This part of the data set looks for a crystal among 12 crystals that contain antimony whose Debye temperature is 234.01 K, to within 9.00 K. Candidates are calculated one after the other with SevenNet-0 in SevenNet 0.13.0.

The table below shows the mean nearest-neighbour distance of every candidate, as known from earlier calculations.

| candidate | structure | mean nearest-neighbour distance (Å) |
|---|---|---|
| LiScRhSb | F-43m | 2.80 |
| Al2In2SbAs3 | R3m | 2.57 |
| Al6SbAs2P3 | C2 | 2.42 |
| AlGaSbAs | R3m | 2.53 |
| AlGaInSb3 | P3m1 | 2.72 |
| In3SbAsP | P3m1 | 2.65 |
| V4Fe4BiSb3 | P-43m | 2.51 |
| BaZrNi2Sb2 | R3m | 2.69 |
| NbSb3O10 | Cm | 1.98 |
| AlGa2SbAs2 | P3m1 | 2.51 |
| NaPd4Sb2 | R-3m | 2.74 |
| LaSbO4 | Cmc2_1 | 2.06 |

Since earlier results for crystals that contain antimony show that those with a larger mean nearest-neighbour distance mostly have a lower Debye temperature, the mean nearest-neighbour distance served as a guide in choosing the next candidate. The search starts with LaSbO4, whose Debye temperature comes out at 423.46 K. That result is too high, so the next candidate is a crystal with a larger mean nearest-neighbour distance: In3SbAsP, whose mean nearest-neighbour distance is 2.65 Å. It gives 174.32 K. The result is too low. A crystal with a smaller mean nearest-neighbour distance is chosen next, namely AlGa2SbAs2, with 2.51 Å, and the calculation gives 244.82 K. Drawing a straight line through the two most recent results places the target near a mean nearest-neighbour distance of 2.53 Å. The nearest remaining candidate is AlGaSbAs (2.53 Å), which yields 234.89 K. This crystal is therefore the one the search was looking for, found after four runs.